My aim was to find the thickness of a film with (11-20) faces for which the density of states near the Fermi level of HfWN2 (P-6m2) comes to 0.56 states/eV per atom with an accuracy of 0.02 states/eV per atom. I did this with PBE in SIESTA. My calculations are limited to the settings 4.4, 5.9, 7.4 and 8.8 Å.

For a starting point I chose 8.8 Å. This gave 0.47 states/eV per atom. I began with the extreme setting, but the value it gave was too low. All remaining settings lay on one side of it. With 7.4 Å I obtained 0.56 states/eV per atom. Because this result is within the tolerance of the target, I did not need any further runs.